The question here is at which strain along [001] under uniaxial stress the band gap of WMoO6 (P4cc) reaches 0.755 eV, within 0.006 eV. I answered it with PBEsol calculations in GPAW 26.7.0. I could run the calculations only at the following settings: -1.5, -0.75, 0, +0.75 and +1.5 %.

At 0 %, the first calculation yielded 0.720 eV. Too low a value and no indication of direction led to a second run, at +1.5 %, which yielded 0.780 eV.

A straight line through the last two runs reaches the target at about +0.88 %. The nearest available setting is +0.75 %, and it gave 0.751 eV. This falls within the tolerance, and the search was complete.

I list the runs here in the order in which they were performed.

| strain (%) | band gap (eV) |
|---|---|
| 0 | 0.720 |
| 1.5 | 0.780 |
| 0.75 | 0.751 |